The question: at which thickness of a film with (001) faces does the density of states near the Fermi level of Fe2Ni (I4/mmm) reach 0.90 states/eV per atom, within 0.01 states/eV per atom? We answer it with PBEsol calculations in the unnamed plane-wave code. The available settings are 5.5, 11.1, 16.6 and 22.2 Å. No other values can be run.

We start at 22.2 Å. The result is 0.84 states/eV per atom. As the first run was made at an end of the range and fell short, there is just one direction left to explore. Trying 11.1 Å gives 0.90 states/eV per atom. This meets the target of 0.90 states/eV per atom. The search took two runs.